We set out to find which of 10 crystals that contain palladium has a mean nearest-neighbour distance of 2.6796 Å, within 0.0080 Å, calculating the mean nearest-neighbour distance with SG4 in VASP for one candidate at a time. Below, each candidate appears with its mean atomic mass, which was available from the outset.

```
candidate	structure	mean atomic mass (u)
CuAgPdSn	Pmmm	99
Al5Pd	I4/mcm	40
Nb3Pd4	I4/mmm	101
AlCuPd2	Pmmm	76
AlCuPd2	Pmma	76
CuPd	CsCl type	85
CoPdO2	R-3m	49
AgPd	P4/nmm	107
SrPd2Ge2	I4/mmm	89
AlCuPd2	P4/mmm	76
```

For crystals that contain palladium, previous results indicate that the mean nearest-neighbour distance tends to be larger where the mean atomic mass is higher, and the choice of the next candidate followed this trend.

The first candidate was AlCuPd2 (P4/mmm), whose mean nearest-neighbour distance came out as 2.6196 Å.

Since the value lay below the target, the next candidate was CuPd, which has a higher mean atomic mass of 85 u, and its calculation returned 2.5658 Å.

Contrary to the trend we had relied on, CuPd moved the result away from the target, which tells us that more than the mean atomic mass is at work. We went on with the search. As that fell short of the target, CuAgPdSn followed, a crystal with a higher mean atomic mass (99 u), and it gave 2.7582 Å.

A linear estimate from the latest two points places the target at a mean atomic mass of about 93 u, and SrPd2Ge2, whose mean atomic mass of 89 u is closest among those left, gave 2.6761 Å.

With this result the sought crystal had been found, and no further candidates were examined.